Among 11 crystals of two elements, I looked for one with a maximum atomic spin moment of 2.65 μB (within 0.04 μB), calculating candidates one by one with PBE in GPAW. Earlier calculations provide the density of states near the Fermi level for every candidate, as shown in the following table.

```
candidate	structure	DOS within 0.2 eV of the Fermi level (states/eV per atom)
Fe3Ni	Cu3Au type	1.23
Co4Ir	C2/m	1.41
Fe3Co2	C2/m	0.63
FeCu	I4_1/amd	0.85
MnFe3	P2/m	1.02
FePd	WC type	0.99
LaCo5	P6/mmm	1.65
Co2Pd	C2/m	1.07
MnMo	R-3m	1.25
AlFe3	Cu3Au type	0.51
MnSi	zinc blende	0.62
```

Among crystals of two elements, a higher density of states near the Fermi level has generally gone together with a smaller maximum atomic spin moment in earlier results. The selection here is guided accordingly.

Starting with MnSi, the result is 2.73 μB.

Since the result is above the target, I chose a crystal with a higher density of states near the Fermi level, namely Fe3Co2 (0.63 states/eV per atom), which gave 2.64 μB.

The result agrees with 2.65 μB, which identifies this crystal as the one sought.